### Finding the biaxial strain in the (001) plane at which BaSn2PbO6 (Amm2) attains a chosen mean nearest-neighbour distance

I sought the biaxial strain in the (001) plane at which the mean nearest-neighbour distance of BaSn2PbO6 (Amm2) reaches 2.2102 Å within 0.0010 Å, using PBE calculations in VASP. Calculations can be carried out only at the following settings: 0, +1, +2 and +3 %.

My first run used 0 % and gave a value of 2.1903 Å. It is known that stretching a crystal usually moves its atoms apart. As my value so far was too low, I moved to +1 %, where the calculation gave 2.1967 Å. The last two runs, joined by a straight line, point to about +3.1 %. At +3 %, the closest available setting, I obtained 2.2099 Å. This lies within the tolerance around the target of 2.2102 Å, so I ended the search after three runs.

The complete sequence of runs described above is listed in the following table.

| strain (%) | mean nearest-neighbour distance (Å) |
|---|---|
| 0 | 2.1903 |
| 1 | 2.1967 |
| 3 | 2.2099 |